We search 13 films with (0001) faces for one with a work function of 4.593 eV to within 0.060 eV, running PBE calculations in GPAW one candidate at a time.

For each candidate, the mean nearest-neighbour distance is known from earlier calculations and appears below.

```
candidate        crystal structure                              film  mean nearest-neighbour distance (Å)
Al2In(0001)                      –            8 Å, Al at the surface                                3.080
Cu2AgAu(0001)                    –            7 Å, Cu at the surface                                2.734
Ir(0001)                       hcp                            15.6 Å                                2.706
Al2In3(0001)                     –           14 Å, Al at the surface                                3.149
Ta2NbCo9(0001)               P-3m1                             6.3 Å                                2.521
Mn3Sn(0001)               P6_3/mmc                             4.3 Å                                2.645
Mg7Au3Hg2(0001)                  –           13 Å, Hg at the surface                                2.778
TaSiGe(0001)                P3_212                             8.9 Å                                2.603
Li3Ga2(0001)                  R-3m                             4.6 Å                                2.632
In3Ag2(0001)                     –           14 Å, Ag at the surface                                3.019
GeSnCl(0001)                     –  7 Å, H-capped, Cl at the surface                                2.399
Ga3Ni2(0001)                 P-3m1                             4.9 Å                                2.502
WPb2(0001)                  P6_222                            10.2 Å                                2.871
```

For films with (0001) faces, earlier results suggest a simple guide: a larger mean nearest-neighbour distance usually comes with a smaller work function.

We start with Li3Ga2(0001), whose work function comes out as 2.790 eV. We need to go up, so we try a smaller mean nearest-neighbour distance: GeSnCl(0001) at 2.399 Å, which gives 6.210 eV. A straight line through the last two results puts the target at a mean nearest-neighbour distance of about 2.509 Å. Of the crystals left, Ga3Ni2(0001) comes nearest, at 2.502 Å, and gives 4.590 eV. This is close enough, so the search ends with this crystal after three runs.